**Candidates among crystals of two elements for a set Fermi velocity**

The target is a Fermi velocity of 4.748 ×10⁵ m/s with a tolerance of 0.100 ×10⁵ m/s, among 10 crystals of two elements. Calculations use PW91 in SIESTA, one candidate at a time. The geometries come from a prior relaxation with PBE.

The table lists the known mean atomic mass of every candidate.

| candidate | mean atomic mass (u) |
|---|---|
| YCd2 (P6/mmm) | 105 |
| Ni3Pd (Fm-3m) | 71 |
| HfNb (R-3m) | 136 |
| HfNb (CsCl type) | 136 |
| NbIr3 (Cu3Au type) | 167 |
| Co3Ag (I4/mmm) | 71 |
| Cu3Pd (Cu3Au type) | 74 |
| AlNi (R-3m) | 43 |
| NiPt (R-3m) | 127 |
| Ni3Pd (Cmmm) | 71 |

Earlier results for crystals of two elements show that those with a higher mean atomic mass mostly have a higher Fermi velocity. This guides the choice.

Ni3Pd (Cmmm) is calculated first and gives 2.374 ×10⁵ m/s.

The value is too low. Moving to a higher mean atomic mass, we take NiPt, whose mean atomic mass is 127 u, and obtain 3.003 ×10⁵ m/s.

Since the value falls short of the target, we pick NbIr3, with a higher mean atomic mass of 167 u. Its result is 6.040 ×10⁵ m/s.

To bring the value down, the next choice has a lower mean atomic mass: HfNb (R-3m), with 136 u, giving 4.788 ×10⁵ m/s.

That matches the target of 4.748 ×10⁵ m/s, and the search among the crystals stops here.